Using GPAW with HSE06@PBE, runs at several settings were made to find the biaxial strain in the (001) plane at which the minimum direct gap of Sr2ZrO4 (I4/mmm) is 5.129 eV, within 0.009 eV. For the structures, I used geometries that had been relaxed earlier with r2SCAN. Only the settings 0, +0.8, +1.6 and +2.4 % were available for the runs.

The search begins at 0 %, where the result is 5.317 eV. Run one used an end setting and came out too high. That leaves settings on one side only. Next is +0.8 %, which gives 5.253 eV.

According to a straight line through the last two points, the target lies at about +2.35 %. The nearest setting that can be used is +2.4 %, which gives 5.134 eV. This value is sufficiently close to the target, and so no further runs were needed.